Targeting a prescribed mean nearest-neighbour distance of Pd (fcc) via the share of Pd replaced by Au

At which share of Pd replaced by Au does Pd (fcc) attain a mean nearest-neighbour distance of 2.88 Å (tolerance 0.01 Å)? This is addressed with r2SCAN calculations performed in VASP. Calculations are available only at the following settings: 0, 25, 50, 75 and 100 %.

The search starts at 100 %, giving 2.92 Å. An extreme setting was tried first. Its result was too high, which leaves only the settings on one side of it. Of these, 50 % is run next and gives 2.84 Å. Taking the last two results as linear gives about 75 % for the target. The nearest available setting is 75 %, with 2.88 Å. This lies within the tolerance, and the search ends.